At what biaxial strain in the (001) plane does the in-plane stress of Rh (fcc) come to 4.4 GPa, within 0.5 GPa? To answer this, we carried out GFN1-xTB calculations with tblite 0.8.0. Runs could be performed only at -1.6, -0.8, +0.8 and +1.6 %.

At -1.6 %, the first calculation yields -5.4 GPa. At this point the value is too low. It is known that more stretching needs more tensile stress. Following this, we chose +0.8 %, which gives 2.3 GPa. Fitting a straight line to the last two points gives an estimate of about +1.45 %. The next run is at the nearest available setting, +1.6 %, and gives 4.5 GPa. With this, the target of 4.4 GPa is met within the tolerance, and the search is finished after three runs.

The table below lists all runs described above, in the order in which they were carried out.

| strain (%) | in-plane stress (GPa) |
|---|---|
| -1.6 | -5.4 |
| 0.8 | 2.3 |
| 1.6 | 4.5 |